The goal is the pressure at which HfSnS4 (P-3m1) has a band gap of 1.49 eV, to within 0.02 eV. Each run uses GLLB-SC in GPAW. Before these calculations, each structure was relaxed with PBE+D3(BJ). Runs are possible only at 0, 0.5, 1 and 2 GPa.

The first setting tried is 0 GPa. It yields 1.89 eV. The result is too high, and the first run sat at the edge of the range. So only one direction is left. Running 0.5 GPa gives 1.77 eV.

Assuming a straight line through the last two runs, the target falls at about 1.67 GPa. The nearest setting, 2 GPa, gives 1.48 eV. That is within the tolerance, so no further run is needed. Total: three runs.

The table lists all runs in the order they were made.

```
pressure (GPa)	band gap (eV)
0	1.89
0.5	1.77
2	1.48
```